Which of the crystals of space group Cmcm reaches the wanted formation energy

This section follows a search through 10 crystals of space group Cmcm for a formation energy of -2.9904 eV/atom, with a tolerance of 0.0500 eV/atom, where each candidate was calculated in turn with PBEsol in SIESTA 5.4.2.

The table below lists the mean nearest-neighbour distance of each candidate, as known from earlier calculations.

```
candidate   mean nearest-neighbour distance (Å)
Sc2SnO5                                  2.0369
CsCuO                                    2.2132
CuAgAu2Sn2                               2.7090
TaSbSe5                                  2.5366
LiAg                                     2.6419
YScInN3                                  2.2717
Co2NiSi6                                 2.3036
BaFe2Se3                                 2.4575
YAg                                      2.9808
K4Sb3                                    3.2575
```

Since earlier results for crystals of space group Cmcm mostly pair a larger mean nearest-neighbour distance with a higher formation energy, candidates were chosen with this in mind. The first calculation, for YAg, gives a formation energy of -0.3221 eV/atom. The value is too high, which points to a crystal with a smaller mean nearest-neighbour distance, and Sc2SnO5, whose mean nearest-neighbour distance is 2.0369 Å, yields -3.0180 eV/atom. The value is close enough to -2.9904 eV/atom to identify this crystal as the one sought, after two runs.